Finding a given transverse speed of sound among crystals of space group C2/m

The aim is to identify, among 11 crystals of space group C2/m, a crystal with a transverse speed of sound of 2.18 km/s within 0.08 km/s, calculating the transverse speed of sound of one candidate after another with SevenNet-0 in SevenNet 0.13.0. The table below lists the mean nearest-neighbour distance for each candidate, taken from earlier calculations.

| candidate | mean nearest-neighbour distance (Å) |
|---|---|
| Mg2V2O7 | 1.8084 |
| Mg2Sb2O7 | 1.9370 |
| FeCo3 | 2.4810 |
| LuNiAg2O4 | 2.0797 |
| MgSiO3 | 1.7114 |
| ZrHfN2 | 2.2740 |
| Ni2PtRh2Ru | 2.6157 |
| ZrHf3Ti2N6 | 2.1846 |
| Co2NiPt3 | 2.6363 |
| Ba2Na4SrCaBi4 | 3.2561 |
| VMoSi4 | 2.5777 |

Within crystals of space group C2/m, previous results suggest that a larger mean nearest-neighbour distance usually comes with a lower transverse speed of sound, so the mean nearest-neighbour distance serves as a guide. The first candidate is ZrHf3Ti2N6, with a calculated transverse speed of sound of 3.30 km/s. As the result is too high, the search moves to a larger mean nearest-neighbour distance and takes Co2NiPt3 (2.6363 Å), which comes out at 2.14 km/s. This result lies within the tolerance, and the crystal is the one sought.